Screening crystals that contain aluminium for a particular minimum direct gap

Calculations with revTPSS in VASP 6.6.1 are used to identify which of 13 crystals that contain aluminium reaches a minimum direct gap of 6.134 eV, within 0.100 eV. The candidates are treated one at a time. The geometries were not optimised in these calculations but taken from an earlier relaxation with PBEsol. The table below gives the known mean atomic mass of every candidate.

| candidate | structure | mean atomic mass (u) |
|---|---|---|
| AlGa2P2N | I-4m2 | 40.40 |
| LiLu4AlSe8 | F-43m | 97.54 |
| InAlN2 | P4/mmm | 42.45 |
| InAlSb2 | R3m | 96.33 |
| AlB2PN2 | P3m1 | 17.93 |
| AlGa2SbP2 | I-4m2 | 58.36 |
| AlIn3N4 | R-3m | 53.43 |
| LaYAl2O6 | I-42m | 37.78 |
| Y3AlO6 | Cm | 38.97 |
| AlBO3 | R-3c | 17.16 |
| AlGaInAs3 | P3m1 | 72.72 |
| AlGaIn2N4 | Pm | 47.80 |
| AlGa3O6 | R3 | 33.21 |

Previous results for crystals that contain aluminium reveal that the mean atomic mass and the minimum direct gap tend to move in opposite directions, those with a higher mean atomic mass mostly having a smaller minimum direct gap. This helps to narrow the search.

Beginning with AlGa2SbP2, the minimum direct gap is found to be 0.589 eV.

Since the value is too low, the next candidate should have a lower mean atomic mass. AlBO3, with 17.16 u, gives 6.150 eV.

This crystal is therefore the one sought, and the search ends here.